## Locating a required Young's modulus among crystals of space group P3m1

From a set of 11 crystals of space group P3m1, a crystal with a Young's modulus of 190.3 GPa, within 8.0 GPa, is to be found. For this, SevenNet-l3i5 calculations in SevenNet are carried out on one candidate after another. The table below lists the volume per atom of each candidate, as obtained in earlier calculations.

| candidate | volume per atom (Å³) |
|---|---|
| ZnHgAsBr | 28.898 |
| LiGaS2 | 22.119 |
| Mn4SeS3 | 23.410 |
| HfSi7C8 | 11.166 |
| ZrMoCN | 11.861 |
| TiNbCo8Mo2 | 12.313 |
| Al3NiAg | 15.801 |
| Zr2HfPb3O9 | 15.078 |
| AlGaInN3 | 12.752 |
| MgGeN2 | 12.306 |
| TaVWC3 | 10.255 |

Earlier results for crystals of space group P3m1 show that those with a larger volume per atom mostly have a lower Young's modulus. This guides the choice of candidates.

The first calculation concerns Zr2HfPb3O9. Its Young's modulus comes out at 129.9 GPa.

This is below the target, so a crystal with a smaller volume per atom is taken next. The choice is HfSi7C8, whose volume per atom is 11.166 Å³, and it gives 220.3 GPa.

A straight line through the last two results puts the target at a volume per atom of about 12.464 Å³. Of the remaining candidates, TiNbCo8Mo2 comes closest (12.313 Å³), and it gives 194.6 GPa.

This satisfies the tolerance, so the crystal is the one sought. The search required three runs in total.